Calculations with PBEsol in GPAW 26.7.0 are used to search 9 crystals that contain yttrium for one with a band gap of 2.70 eV, within 0.10 eV. Only one candidate is calculated at a time.

Earlier calculations give the formation energy of the candidates, which is tabulated below.

| candidate | structure | formation energy (eV/atom) |
|---|---|---|
| YGa3 | Cu3Au type | −0.5974 |
| Na3YCl6 | R-3 | −2.0646 |
| Sr2YInSe5 | Cmc2_1 | −1.6101 |
| YScAl2N4 | Cmmm | −1.3348 |
| YCdPt | I4mm | −0.7496 |
| Y2O3 | P2_1/m | −3.6073 |
| YFe2 | cubic Laves | −0.0981 |
| LuY3Si6N8O6 | Cm | −2.1426 |
| Y2BiSb | R-3m | −1.0962 |

Among crystals that contain yttrium, a higher formation energy has mostly been found to go with a smaller band gap. The choice of candidates is guided accordingly.

1. A first calculation is made for YFe2, giving 0.00 eV.
2. As the result is too low, Sr2YInSe5 is taken next, its formation energy of −1.6101 eV/atom being lower. The calculation gives 1.27 eV.
3. Drawing a straight line through the two most recent results places the target near a formation energy of −3.3126 eV/atom. The candidate closest to this is Y2O3 (−3.6073 eV/atom), which yields 2.75 eV.

The crystal sought has thus been found, after three runs.